Search among crystals that contain tantalum for a target formation energy

Which of 11 crystals that contain tantalum has a formation energy of -2.96 eV/atom, within 0.09 eV/atom? Candidates are calculated one after another with PBE in CP2K. The following table gives the mean atomic mass of each candidate, known in advance.

| candidate | structure | mean atomic mass (u) |
|---|---|---|
| Ta3WN4 | P2/m | 97.8 |
| Ta3Co3SiGe2 | P-6 | 99.2 |
| Ta3Si5 | Pmmm | 85.4 |
| TaAl3 | Cu3Au type | 65.5 |
| TaNbMo2As4 | P-1 | 95.7 |
| Na2ScTa2O8 | P4/mmm | 44.7 |
| Ta3VB4 | Pm | 79.6 |
| TiTaN2 | P3m1 | 64.2 |
| NaTa2AgO6 | R3 | 58.9 |
| LaTa2AlO8 | C2 | 54.6 |
| Ta3Pt3SiGe2 | P-6 | 144.6 |

Among crystals that contain tantalum, a higher mean atomic mass has mostly been found together with a higher formation energy in earlier calculations, and the search is guided accordingly.

First, Ta3WN4 is calculated. Its formation energy is -0.88 eV/atom.

This is too high, so a crystal with a lower mean atomic mass is taken next: LaTa2AlO8, with 54.6 u. It gives -2.95 eV/atom.

This matches -2.96 eV/atom within the tolerance, so the search is concluded with this crystal.